A screen of crystals that contain sulfur for a target maximum zone-centre phonon frequency without LO shift

The question here is which of 10 crystals that contain sulfur has a maximum zone-centre phonon frequency without LO shift of 283.9 cm⁻¹ to within 10.0 cm⁻¹. We calculate the maximum zone-centre phonon frequency without LO shift candidate by candidate with r2SCAN+D4, using the unnamed plane-wave code. We start from the bulk modulus values of the candidates, which earlier calculations have already provided.

```
candidate,bulk modulus (GPa)
Ga3InSe2S2 (P3m1),31
CdS (zinc blende),62
Ga4TeSe2S (P3m1),30
CsS2O6 (R-3m),151
In2SeS (P-6m2),27
MgZnCd2S4 (Pm),65
CuInS2 (P6_3/mmc),69
Li3SI (R3),28
K3SI (R3),12
In2SeS (P-3m1),27
```

Among crystals that contain sulfur, a higher bulk modulus has mostly gone together with a higher maximum zone-centre phonon frequency without LO shift in earlier results. This trend guides which candidate we try next.

The search starts with K3SI, which gives 229.0 cm⁻¹.

The value lies below the target, so we move to In2SeS (P-6m2), whose higher bulk modulus of 27 GPa should help. It gives 279.1 cm⁻¹.

The result falls within the tolerance, so this is the crystal the search was after.